We look for the biaxial strain in the (010) plane that brings the minimum direct gap of TaNbO5 (Pmc2_1) to 2.58 eV within 0.01 eV, calculating with PBE in VASP 6.6.1. The possible settings for a run are limited to -1.5, 0, +1.5 and +3 %, so the answer has to be found among these values.

The first run, at -1.5 %, gives 2.78 eV.
The value obtained at the extreme setting used first is too high. This leaves only the settings on one side to be examined, beginning with 0 %, for which the calculation gives 2.70 eV.
The direction was right and the step too short, so +1.5 % is tried next and yields 2.63 eV.
A linear estimate from the last two points puts the target near +2.6 %, so the run is made at +3 %, the closest setting available, and gives 2.58 eV.
This value satisfies the tolerance, so the protocol stops at this point.